Among 10 crystals that contain zirconium, I looked for one with a mean nearest-neighbour distance of 2.70 Å within 0.04 Å, calculating the mean nearest-neighbour distance with PBEsol in VASP for one candidate at a time.

I list below the mean atomic mass of each candidate, which is known in advance.

| candidate | mean atomic mass (u) |
|---|---|
| Zr2MoN3 (P-3m1) | 53.4 |
| CaZrPd4Bi2 (R-3m) | 121.9 |
| ZrCo (CsCl type) | 75.1 |
| Zr3NbO8 (Pmm2) | 41.2 |
| ZrSiGe (F222) | 64.0 |
| ZrGe3O8 (I-42m) | 36.4 |
| KLaZrBiO6 (F-43m) | 57.4 |
| Zr3Sn3N8 (R-3m) | 53.0 |
| ZrGaH3 (Cmcm) | 32.8 |
| ZrTi (P-3m1) | 69.5 |

For crystals that contain zirconium, previous results indicate that the mean nearest-neighbour distance is mostly larger when the mean atomic mass is higher. This guided my selection.

I began with KLaZrBiO6 and found a mean nearest-neighbour distance of 2.25 Å. With the result too low, I selected ZrCo, which has a higher mean atomic mass of 75.1 u. It yielded 2.72 Å. The crystal thus meets the criterion, and the search was complete after two runs.